We have 12 crystals of space group P3m1 that contain silicon and want one with a volume per atom of 19.6 Å³, give or take 0.5 Å³. Each candidate gets its own r2SCAN calculation in the unnamed code. The search can draw on the mean atomic mass, known for all candidates and listed below.

```
candidate   mean atomic mass (u)
WMoSi2C4                   48.00
ZrNbSi                     70.74
SiGe2                      57.78
VMo2SiC4                   39.87
SiGe2Sn                    73.01
Sr3SiS                     64.60
SiGe15                     69.85
SrGaSiH                    46.61
TaSi2C3                    45.53
WMoSiC                     79.97
Zr2Si4Ge5C                 55.83
Si7SnC8                    25.71
```

In earlier results for crystals of space group P3m1 that contain silicon, candidates whose mean atomic mass is higher mostly have a volume per atom that is larger. This guides which one the search tries.

We begin with VMo2SiC4, which gives 11.8 Å³. Since the value lies below the target, we choose SiGe2 for its higher mean atomic mass, 57.78 u. Its result is 21.8 Å³. A linear estimate places the target at a mean atomic mass of about 53.84 u. The candidate nearest to that is Zr2Si4Ge5C, at 55.83 u, and it gives 19.2 Å³. With that, the search finds its crystal and ends.